Search for a given Debye temperature among crystals with the cubic perovskite structure

To find which of 16 crystals with the cubic perovskite structure came to a Debye temperature of 690 K, within 20 K, candidates were calculated singly in VASP with LAK. Each candidate's mean atomic mass had been known before the search and is given here.

| candidate | mean atomic mass (u) |
|---|---|
| SrPbO3 | 68.56 |
| LiSrH3 | 19.52 |
| KTaO3 | 53.61 |
| PbZrO3 | 69.28 |
| SnPbO3 | 74.78 |
| HfPbO3 | 86.74 |
| BaSnO3 | 60.81 |
| ZrSnO3 | 51.59 |
| ZrGeO3 | 42.37 |
| SrTiO3 | 36.70 |
| SrHfS3 | 72.46 |
| KHgCl3 | 69.21 |
| TiGeO3 | 33.70 |
| KPbCl3 | 70.53 |
| SrHfO3 | 62.82 |
| SrHfSe3 | 100.60 |

Among crystals with the cubic perovskite structure, a higher mean atomic mass had mostly gone with a lower Debye temperature in earlier results. The choice was guided by this.

1. The calculation for PbZrO3, the starting candidate, gave 444 K.
2. The value lay below the target, so SrTiO3, with a lower mean atomic mass (36.70 u), followed. It gave 679 K.

The crystal therefore met the requirement, and the search stopped here.